In this example we ask at which biaxial strain in the (001) plane the strain normal to the plane of ZnCd3Se2S2 (Pm) reaches -0.736 %, within 0.100 %. We answer the question with calculations using Stillinger-Weber in LAMMPS. In the present case, a calculation can be run at -2.4, -1.2, +1.2 and +2.4 % only.

A first calculation is made at -1.2 %. The result is 0.718 %. The value so far is too high. We know that a crystal that is stretched in a plane usually gets thinner across it, so the next setting to try is +1.2 %. It gives -0.716 %. This is within the tolerance of the target, so the search ends here after two runs.